Here the aim is to adjust the share of Ti replaced by Hf until the mean nearest-neighbour distance of TiO2 (rutile) comes within 0.006 Å of 1.941 Å. Each run is a calculation with PBE0 in the unnamed plane-wave code. In the present case, a calculation can be run at 0, 25, 50, 75 and 100 % only.

Our starting point is 25 %, which gives 1.953 Å.

Because the value is too high and one run gives no sense of direction, we make a second run, at 75 %. This gives 2.010 Å.

The change went the wrong way. A run on the other side, at 0 %, yields 1.938 Å.

The result meets the target of 1.941 Å within the tolerance, and no further runs are needed.

Interpolation between the runs places the exact value of 1.941 Å at about 5.0 %.

To close this part, the runs are shown once more in a single table, in the order in which they were done.

| share replaced (%) | mean nearest-neighbour distance (Å) |
|---|---|
| 25 | 1.953 |
| 75 | 2.010 |
| 0 | 1.938 |